The question here concerns SrHfBi2Sb4 (P4/mmm): for what pressure is its lattice parameter a equal to 5.2198 Å, within 0.0060 Å? I address it with PBE, as implemented in CP2K. The available data are limited to the settings 0, 1, 2, 3 and 4 GPa.

I started the search at 1 GPa, where the value comes out as 5.2516 Å. The value so far is too high. Since pressure usually shortens the lattice parameters, I move to 3 GPa, which gives 5.1909 Å. Drawing a straight line through the two most recent points, I expect the target at about 2.0 GPa. The nearest setting I can use is 2 GPa, giving 5.2204 Å. The result falls within the tolerance, and three runs were enough to reach it.